### In4AsP3 (P-43m): lattice parameter a as a function of share of P replaced by N

The question addressed was at what share of P replaced by N the lattice parameter a of In4AsP3 (P-43m) would be 5.47 Å, with a tolerance of 0.03 Å. It was answered by a series of PET-MAD-S 1.6 calculations in UPET. Runs were possible only at the following settings: 0, 33.3, 66.7 and 100 %.

Starting at 33.3 %, the calculation gave a value of 5.72 Å. The value was above the target. To establish the direction of change, a second run was made at 100 %, and it gave 5.27 Å. The last two results, joined by a straight line, pointed to roughly 70 %. Since 66.7 % was the nearest available setting, the run was made there, giving 5.49 Å. This value satisfied the tolerance set for the target, and the search finished after three runs in total.